The question is which of 9 indium-doped crystals that contain nitrogen has a change in volume per atom of 2.183 %, within 0.100 %. We calculate the change in volume per atom with CHGNet 0.3.0 in the chgnet package, one candidate at a time. Each candidate's distance to the site's neighbours is already known from earlier calculations, and the table shows them.

```
candidate   crystal structure                                                              defect  mean distance to neighbours (Å)
Ga3AlN4                    Pm                                          In-doped, cell of 32 atoms                            2.133
Si3Ge2SnN8                 Pm                                          In-doped, cell of 28 atoms                            2.098
SiGeN2O                    Cm                                          In-doped, cell of 30 atoms                            2.075
Si3N4                   I-43d                                          In-doped, cell of 28 atoms                            2.092
Sc4AlN5                  R-3m                                          In-doped, cell of 40 atoms                            2.246
Mg3BN3               P6_3/mmc                                          In-doped, cell of 56 atoms                            1.968
ZnSiN2                    R3m  In-doped, −1% biaxial strain in the (0001) plane, cell of 28 atoms                            2.125
LiGe2N3                Cmc2_1                                          In-doped, cell of 36 atoms                            2.131
Ge3Sn3N8                 R-3m                                          In-doped, cell of 28 atoms                            2.124
```

Earlier results for indium-doped crystals that contain nitrogen show that those with a larger distance to the site's neighbours mostly have a smaller change in volume per atom. That gives us a way to choose the next candidate.

For the first run we take In-doped LiGe2N3 and get 2.546 %.

We're over the target, so the next candidate should have a larger distance to the site's neighbours. In-doped Ga3AlN4 has 2.133 Å, and it comes out at 2.142 %.

That meets the target of 2.183 % within the tolerance, so this crystal is the answer. The search took two runs.